Calculations with PBE+D3(BJ), performed in GPAW, are used to locate the biaxial strain in the (0001) plane at which GaTlSeS (P3m1) has a mean nearest-neighbour distance of 2.562 Å, within 0.001 Å. Calculations are available only at the following settings: 0, +0.75, +1.5 and +2.25 %.

The first run, at 0 %, gives 2.544 Å. It is well established that stretching a crystal usually moves its atoms apart. As the current result was too low, the setting +1.5 % was the sensible next choice, and it returned 2.556 Å. A straight line through the last two runs reaches the target at about +2.25 %. The nearest available setting is +2.25 %, which gives 2.562 Å. The result falls within the tolerance, which concludes the search.